## Pressure and the band gap of MoS2 (R3m)

At which pressure does the band gap of MoS2 (R3m) reach 0.63 eV, within 0.02 eV? Calculations with PBE+D3(BJ) in VASP answer this. We can compute results at 0, 2, 4 and 6 GPa, and at no other setting.

At 0 GPa, the first run yields 0.77 eV. The search started from an extreme setting. That run gave a value that was too high. All remaining settings therefore lie on one side. The next choice was 4 GPa, which gave 0.52 eV.

By a linear estimate from the last two runs, the target lies near 2.2 GPa. The closest setting is 2 GPa. Its result is 0.63 eV. This meets the target of 0.63 eV within the tolerance. The search ends after three runs.